# Which of the single layers has the wanted ionisation energy

We search 11 single layers for one with an ionisation energy of 6.8 eV, within 0.1 eV. One candidate at a time is calculated with LDA in VASP 6.6.1. Each candidate's band gap is known from earlier calculations. The values are:

<table>
<tr><th>candidate</th><th>band gap (eV)</th></tr>
<tr><td>PbS</td><td>1.47</td></tr>
<tr><td>Al3TeSeS</td><td>1.67</td></tr>
<tr><td>ZnCl2</td><td>4.60</td></tr>
<tr><td>NbSI2</td><td>0.42</td></tr>
<tr><td>PtS2</td><td>1.76</td></tr>
<tr><td>MoS3</td><td>0.42</td></tr>
<tr><td>HgCl2</td><td>2.41</td></tr>
<tr><td>TiBrN</td><td>0.46</td></tr>
<tr><td>Zr2Se3S</td><td>0.75</td></tr>
<tr><td>HgBr2</td><td>2.08</td></tr>
<tr><td>HgI2</td><td>1.88</td></tr>
</table>

Earlier results for single layers show that those with a larger band gap mostly have a higher ionisation energy. This rule guides the choice of the next candidate. First, ZnCl2 is calculated. The result is an ionisation energy of 7.8 eV. The result is above the target. The next choice is a crystal with a smaller band gap: HgBr2, at 2.08 eV. It gives 7.0 eV. From the last two results, a straight line points to a band gap near 1.45 eV. PbS is nearest among those left, with 1.47 eV, and gives 4.5 eV. Linear estimate from the last two results: band gap about 2.03 eV. The nearest remaining candidate, HgI2 at 1.88 eV, gives 6.2 eV. The search ends here without a match. From the results so far and the rule that guided the search, the wanted crystal should have a band gap between 1.88 eV and 2.08 eV. None of the untried candidates falls in that range. The closest result was that of HgBr2, at 7.0 eV.